# Tuning the mean nearest-neighbour distance of Al4AsP3 (Pm) by biaxial strain in the (100) plane

The target is a mean nearest-neighbour distance of 2.3927 Å for Al4AsP3 (Pm), with a tolerance of 0.0010 Å. We vary the biaxial strain in the (100) plane and compute each setting with GFN1-xTB in tblite 0.8.0. The setup permits runs at -1.5, -0.75, 0, +0.75 and +1.5 %. No intermediate or further settings enter the calculation.

The first run, at 0 %, gives 2.3906 Å.

The current value is too low. Since stretching a crystal usually moves its atoms apart, the search moves to +0.75 %, which gives 2.3957 Å.

The search ends without a match. Settings 0 % and +0.75 % sit next to each other and their results enclose 2.3927 Å, yet both miss the tolerance. The nearer one is 0 % at 2.3906 Å. Interpolating linearly between them gives roughly +0.31 %.